Our question concerns Ge (diamond): which thickness of a hydrogen-capped film with (111) faces yields an ionisation energy of 4.354 eV within 0.010 eV? We proceed by running PBEsol calculations in Quantum ESPRESSO 7.5. Calculations are available only at 6.6, 9.9, 13.1 and 16.4 Å, so the answer has to be one of these settings.

The search opens with a run at 9.9 Å, which gives 4.472 eV. This is too high, and a single run does not tell us which way to move, so a second run is made at 16.4 Å. It gives 4.349 eV. We have thus reached 4.354 eV within the tolerance, and the search finishes here.